# Solution: choosing the biaxial strain in the (100) plane that gives FeNi2 (Cmmm) its wanted density

Sought is the biaxial strain in the (100) plane that brings the density of FeNi2 (Cmmm) to 8.502 g/cm³, to within 0.009 g/cm³, as calculated with PBE in VASP 6.6.1. Only the following settings are available: -1.5, -0.75, 0, +0.75 and +1.5 %.

Starting at −0.75 %, the result is 8.631 g/cm³.

So far the result is too high, and stretching a crystal usually lowers its density. This points to +0.75 % as the next setting. It gives 8.526 g/cm³.

Right direction, too short a step: +1.5 % is tried next and gives 8.480 g/cm³.

Between the neighbouring settings +0.75 % and +1.5 % the result passes the target of 8.502 g/cm³, yet both miss the tolerance. So the search ends without a match. +1.5 % comes closest with 8.480 g/cm³, and a straight line between the two points gives about +1.14 % for the target.